The aim is to find the strain along [1-100] under uniaxial stress at which the volume per atom of Ti2MoCN2 (P-3m1) reaches 9.73 Å³, within 0.01 Å³. Calculations with PBEsol in VASP 6.6.1 are used to answer this. Runs can be performed at 0, +0.8, +1.6 and +2.4 %, and at no settings in between.

A first calculation at 0 % returns 9.66 Å³. At this point the result is too low. It is known that stretching a crystal usually gives it more volume. This points the search toward +0.8 %, where the value is 9.69 Å³. A linear estimate from the last two results places the target near +1.87 %, so the next run is at +1.6 %, the closest available setting. It yields 9.73 Å³. The value is close enough to the target, and the search ends after three runs.